## Selection of crystals that contain titanium by effective electron mass

The question was which of 12 crystals that contain titanium had an effective electron mass of 0.808 mₑ, within 0.040 mₑ. The effective electron mass was calculated for one candidate at a time with PBE in CP2K.

Below, each candidate is listed with its minimum direct gap, taken from earlier calculations.

| candidate | minimum direct gap (eV) |
|---|---|
| TiO2 (C2/m) | 2.886 |
| SrTiSeO2 (Pmm2) | 1.209 |
| Ti3Si3N8 (P-6) | 2.078 |
| HfTi2Ge3O9 (P4/mmm) | 1.629 |
| TiNiGe (half-Heusler) | 1.351 |
| SrMgHfTiO6 (Pmmm) | 2.089 |
| Ba2SrTi3O9 (Amm2) | 2.736 |
| CaTiO3 (cubic perovskite) | 2.295 |
| CsYTi2O6 (P4/mmm) | 1.700 |
| Ti3Sn3N8 (P-6) | 1.442 |
| Sr2TiPbO6 (P4mm) | 1.194 |
| CaTiO3 (Amm2) | 2.945 |

For crystals that contain titanium, earlier results indicated that the effective electron mass was mostly larger where the minimum direct gap was larger. This rule guided the search.

The search began with SrMgHfTiO6, which gave 0.429 mₑ.

To raise the value, Ba2SrTi3O9 was calculated next, its minimum direct gap being 2.736 eV and thus larger. The result was 0.816 mₑ.

The crystal therefore met the requirement, and the search stopped here.